The task is to find, among 8 crystals that contain zinc, a crystal with a minimum direct gap of 0.94 eV, within 0.10 eV. The minimum direct gap is computed for one candidate after another, using PBEsol in VASP. We already have the mean atomic mass for each crystal. It is shown in the table.

```
candidate,mean atomic mass (u)
Zn8Cd2TeSeS8 (Pm),61
ZnBeS2 (Pmc2_1),35
Li2ZnO2 (P-3m1),22
Zn2CdTeS2 (P3m1),72
Zn3CdSeS3 (R3m),60
Zn3HgSe4 (Cm),89
Mg2ZnC3N6 (C2/m),20
Sc2ZnGeO6 (P-6m2),32
```

Earlier results give us a guide for crystals that contain zinc. In them, the mean atomic mass and the minimum direct gap mostly move in opposite directions. So a higher mean atomic mass points to a smaller minimum direct gap. We start with Mg2ZnC3N6. The calculation gives 3.13 eV. We are above the target. We therefore move to a higher mean atomic mass. The candidate Zn2CdTeS2 has 72 u and gives 0.22 eV. The linear estimate gives a mean atomic mass of 59 u. The best match left is Zn3CdSeS3, at 60 u. The calculation gives 1.43 eV. We draw a straight line through the last two results. It reaches the target near a mean atomic mass of 65 u. The closest candidate left is Zn8Cd2TeSeS8 (61 u), which gives 0.57 eV. The results so far, together with the rule that guided the search, place the wanted crystal at a mean atomic mass between 60 u and 61 u. None of the untried candidates has a mean atomic mass in that range. The closest result was that of Zn8Cd2TeSeS8, at 0.57 eV. The search therefore ends here without a match.